Task for K2TaNbO6 (R3m): tune the biaxial strain in the (0001) plane until the band gap hits 2.65 eV, within 0.02 eV. All runs use PBE in Quantum ESPRESSO. The setup allows runs at 0, +1.5, +3 and +4.5 % and at no other settings.

First run at 0 %: 2.28 eV.

The first run uses a setting at the edge of the range and falls short. With settings left on one side only, the search moves to +1.5 %, which yields 2.41 eV.

Drawing a straight line through the last two points puts the target near +4.3 %. At +4.5 %, the nearest option, we obtain 2.66 eV.

The value is close enough to 2.65 eV, so the search closes after three runs.